The question here is which biaxial strain in the (0001) plane brings the volume per atom of MoSeS (P-6m2) to 18.27 Å³ within 0.03 Å³, and we address it with MACE-MPA-0+D3(BJ) in MACE 0.3.16. Only the settings -2.4, -1.6, -0.8 and 0 % were available for the calculations, and any answer must be drawn from them.

A first calculation at -1.6 % gives 18.51 Å³. The value so far was too high. Because stretching a crystal usually gives it more volume, the next run used -2.4 %, which gave 18.28 Å³. The value is therefore acceptable, and the search concludes after two runs in total.